A target maximum zone-centre phonon frequency without LO shift among crystals that contain cobalt

Which of 16 crystals that contain cobalt has a maximum zone-centre phonon frequency without LO shift of 260 cm⁻¹, within 5 cm⁻¹? We calculate the maximum zone-centre phonon frequency without LO shift for one candidate at a time, using PET-OMat-S in UPET.

We start from what is known. The following table lists the mean atomic mass of each candidate.

| candidate | structure | mean atomic mass (u) |
|---|---|---|
| CoIrRuSi6 | P3m1 | 57.9 |
| Co2NiMo3 | Cmmm | 77.4 |
| CoNi6Pt | R-3m | 75.8 |
| Al2CoCu | P4/mmm | 44.1 |
| MnFe2Co | Cmmm | 56.4 |
| TaAlCoNi | P4mm | 81.4 |
| TaCo2Mo | Cmmm | 98.7 |
| Al6CoAg4Pt | P4/mmm | 70.6 |
| Fe9CoPt2 | P4/mmm | 79.3 |
| Nb4Co4SiGe3 | P-43m | 71.1 |
| Co3Pt2Re3 | Amm2 | 140.7 |
| FeCoNi6 | R-3m | 58.4 |
| FeCoNiPt | Pmm2 | 92.1 |
| Co3Ni3Sn2 | Pmm2 | 73.8 |
| CoHS2 | Cmcm | 31.0 |
| TaCoSn | half-Heusler | 119.5 |

Earlier results for crystals that contain cobalt show that those with a higher mean atomic mass mostly have a lower maximum zone-centre phonon frequency without LO shift. We use this to guide the choice.

The search opens with Al2CoCu, whose maximum zone-centre phonon frequency without LO shift turns out to be 354 cm⁻¹. That is too high, so next we pick a crystal with a higher mean atomic mass: MnFe2Co, at 56.4 u. It gives 295 cm⁻¹. Following the straight line through the last two results leads to a mean atomic mass near 63.7 u. The best match left is FeCoNi6, at 58.4 u. Its value is 257 cm⁻¹. This is within the tolerance of the target, so this crystal is the one we were looking for.